# Crystals that contain yttrium: locating a crystal by its band gap

Among 17 crystals that contain yttrium, I searched for a band gap of 3.905 eV within 0.200 eV, running HSE06@PBE in GPAW 26.7.0 for one candidate at a time. The input structures are LDA-relaxed. The table lists the candidates and their mean atomic mass, which is known in advance.

<table>
<tr><th>candidate</th><th>mean atomic mass (u)</th></tr>
<tr><td>Y2ZrSiO7 (Cm)</td><td>37.19</td></tr>
<tr><td>NaYAsBr (R3m)</td><td>66.68</td></tr>
<tr><td>YTaO4 (P-4m2)</td><td>55.64</td></tr>
<tr><td>Y2HfSiO7 (Cm)</td><td>45.13</td></tr>
<tr><td>YInAg2Te4 (I-4)</td><td>116.23</td></tr>
<tr><td>YAlGa2N4 (Pm)</td><td>38.92</td></tr>
<tr><td>YAl3O6 (R3)</td><td>26.58</td></tr>
<tr><td>YAlGa2P4 (Pm)</td><td>47.40</td></tr>
<tr><td>LaYAl2O6 (P-3m1)</td><td>37.78</td></tr>
<tr><td>YAlGa2As4 (Pm)</td><td>69.38</td></tr>
<tr><td>Ba2YGaTe5 (Cmc2_1)</td><td>119.03</td></tr>
<tr><td>YAgTe2 (I-42d)</td><td>112.99</td></tr>
<tr><td>LaYAl2O6 (R32)</td><td>37.78</td></tr>
<tr><td>YNbO4 (P-4m2)</td><td>40.97</td></tr>
<tr><td>YClO (P4/nmm)</td><td>46.79</td></tr>
<tr><td>Y4Te4SeS (Imm2)</td><td>97.71</td></tr>
<tr><td>YAgSe2 (P3m1)</td><td>88.68</td></tr>
</table>

The choice is guided by earlier results for crystals that contain yttrium, where a higher mean atomic mass mostly came with a smaller band gap. The first run, for YAl3O6, gives 7.115 eV. The result is too high. YAlGa2As4, whose mean atomic mass is 69.38 u and so higher, gives 1.191 eV. A linear estimate through the last two runs gives about 49.77 u in mean atomic mass. The closest candidate not yet run is YAlGa2P4, at 47.40 u. It gives 1.725 eV. Below target, so the next candidate has a lower mean atomic mass: Y2ZrSiO7 at 37.19 u. It gives 6.435 eV. Fitting a line through the last two results gives a mean atomic mass of roughly 42.67 u. Of the remaining crystals, YNbO4 comes closest with 40.97 u, and gives 3.867 eV. That is close enough to 3.905 eV to be within the tolerance, so this crystal is the one sought.